Exercise: at which biaxial strain in the (001) plane does the band gap of La3NbO7 (Cmcm) reach 3.10 eV, within 0.01 eV? Calculations with r2SCAN in VASP answer this. Runs are possible only at -3.6, -2.4, -1.2 and 0 %.

At 0 %, the first run gives 3.33 eV. Since the first run sat at the end of the range and came out too high, the search can move in one direction only. Step: -1.2 %, giving 3.27 eV.

By a straight line through the last two runs, the target lies at about -4.6 %. Running -3.6 %, the closest available, yields 3.10 eV. This is within the tolerance, and the search stops here, after three runs.

The runs are listed below in the order in which they were made.

```
strain (%),band gap (eV)
0,3.33
-1.2,3.27
-3.6,3.10
```